## Crystals of space group I4mm that contain bromine: a search on formation energy

This page tracks a search among 13 crystals of space group I4mm that contain bromine. The goal is a formation energy of -1.06 eV/atom, give or take 0.03 eV/atom. Candidates are calculated one by one with PBEsol in VASP 6.6.1.

For each candidate, the volume per atom is known from earlier calculations. The table lists these values.

| candidate | volume per atom (Å³) |
|---|---|
| Cs2InAgBr5Cl | 31.758 |
| K2SnI4BrCl | 37.496 |
| Rb2SnBrCl5 | 29.450 |
| Cs2SnBrCl5 | 31.583 |
| CsRb3I2Br2 | 38.797 |
| Sr4H4BrCl3 | 19.393 |
| Cs2Tl2BrCl5 | 34.551 |
| Rb2Tl2BrCl5 | 34.761 |
| Cs2AgBiIBr5 | 36.243 |
| Cs2AgBiI5Br | 41.250 |
| Cs2SnI5Br | 41.928 |
| Cs2NaLaBr5Cl | 36.864 |
| Cs2GeI5Br | 39.474 |

For crystals of space group I4mm that contain bromine, earlier results link volume per atom and formation energy. A larger volume per atom usually means a higher formation energy. The choice follows that link. First up is Cs2InAgBr5Cl, with a formation energy of -1.31 eV/atom. The result is below the target. The next candidate should have a larger volume per atom. We take K2SnI4BrCl, whose volume per atom is 37.496 Å³, and get -1.14 eV/atom. A straight line through the last two points hits the target near a volume per atom of 40.196 Å³. The best remaining match is Cs2GeI5Br, at 39.474 Å³. Its result is -1.05 eV/atom. The result is close enough to the target. So this crystal is the one we wanted.